The question addressed here is what strain along [0001] under uniaxial stress gives Mg3Sb2 (P-3m1) a volume per atom of 25.649 Å³, within 0.020 Å³. It is answered by a sequence of PBEsol calculations in VASP. Calculations are available only at the following settings: -1.6, -0.8, 0, +0.8 and +1.6 %.

The first run, at 0 %, gives 25.814 Å³. So far the result is too high. It is known that stretching a crystal usually gives it more volume. The search therefore moves to -1.6 %, which yields 25.576 Å³.

A straight line through the last two runs reaches the target at about -1.11 %. The nearest available setting is -0.8 %, which gives 25.691 Å³. Although the target of 25.649 Å³ lies between the results for -1.6 % and -0.8 %, two adjacent settings, neither result is within the tolerance, and no further setting remains. Of the two, -0.8 % is closer, with 25.691 Å³. A linear estimate places the target at about -1.09 %.